### Dependence of the density of SiGeO4 (I-4) on the strain along [100] under uniaxial stress

The aim is to find the strain along [100] under uniaxial stress at which the density of SiGeO4 (I-4) reaches 2.95 g/cm³, within 0.01 g/cm³. Calculations with PBE in Quantum ESPRESSO are used to answer this. Calculations are available only at the settings -3, -2, -1 and 0 %.

The search begins at 0 %, where the result is 2.87 g/cm³. At this stage the value was too low. It is known that stretching a crystal usually lowers its density. The search therefore turned to -2 %, and the result was 2.92 g/cm³.

From the last two runs, a linear estimate puts the target at roughly -3.2 %. At -3 %, the nearest setting available, the result is 2.95 g/cm³. This is close enough to the target of 2.95 g/cm³, and the search stops.